Finding a crystal with a chosen density of states near the Fermi level among crystals that contain platinum

Among 12 crystals that contain platinum, one is sought whose density of states near the Fermi level is 0.719 states/eV per atom within 0.020 states/eV per atom. Calculations with LDA in VASP are run on one candidate after another. From earlier calculations, we already know the mean nearest-neighbour distance of every candidate. The table lists them.

```
candidate       structure  mean nearest-neighbour distance (Å)
CoNi2PtSi4             Pm                               2.2778
CoPtSi4              R-3m                               2.3091
NiAu2Pt             P-6m2                               2.6566
CoPtO2               R-3m                               1.8984
Pd2Pt2Si3Ge            Pm                               2.4295
Ni2PtRuGe4             Pm                               2.3699
PtSi                 Pnma                               2.4134
MgPtSb       half-Heusler                               2.6997
TiNi2Pt           Heusler                               2.5227
CuPtMo2              Pmm2                               2.6472
Al3CuPt              P3m1                               2.4619
V2NiPtSi4              Pm                               2.3352
```

We can use a trend seen before in crystals that contain platinum: a larger mean nearest-neighbour distance mostly comes with a higher density of states near the Fermi level. It points to the next candidate. We start with CoPtO2 and get 0.205 states/eV per atom. That is too low, so next is a crystal with a larger mean nearest-neighbour distance. This is V2NiPtSi4, at 2.3352 Å, and it gives 0.469 states/eV per atom. The value falls short, so we pick TiNi2Pt, with a larger mean nearest-neighbour distance of 2.5227 Å. Its result is 0.705 states/eV per atom. That does it. TiNi2Pt gives 0.705 states/eV per atom, close enough to 0.719 states/eV per atom.